The aim was to find the pressure that brings the mean nearest-neighbour distance of GePb3C2 (P3m1) to 2.3876 Å, within a tolerance of 0.0010 Å, on the basis of LDA calculations carried out in VASP 6.6.1. Runs can be carried out only at 0, 1, 2 and 3 GPa, with no intermediate settings.

The search starts at 0 GPa with a result of 2.4005 Å.

It is known that pressure usually brings the atoms closer together. As the value reached so far is too high, the search moves to the side this points to, where 2 GPa gives 2.3872 Å.

The result lies close enough to 2.3876 Å to fall within the tolerance, and no further runs are needed.